For TiNbV2O8 (P2/m), we look for the strain along [010] under uniaxial stress at which the volume per atom equals 10.38 Å³ within a tolerance of 0.01 Å³. The answer is found by running PBEsol calculations in VASP 6.6.1 at several settings. Runs can be carried out at -2, -1, 0, +1 and +2 % and at no other settings.

The search begins at +2 %, where the result is 10.48 Å³. The result up to here was too high. Given that stretching a crystal usually gives it more volume, the appropriate next setting was +1 %, and it gave 10.45 Å³.

A linear estimate from the last two runs places the target near -1.3 %, so the next run is made at the nearest available setting, -1 %. It yields 10.37 Å³. As this lies within the tolerance of the target, the search ended at this point.

Each run mentioned in this section appears in the table below, arranged in the order of execution.

| strain (%) | volume per atom (Å³) |
|---|---|
| 2 | 10.48 |
| 1 | 10.45 |
| -1 | 10.37 |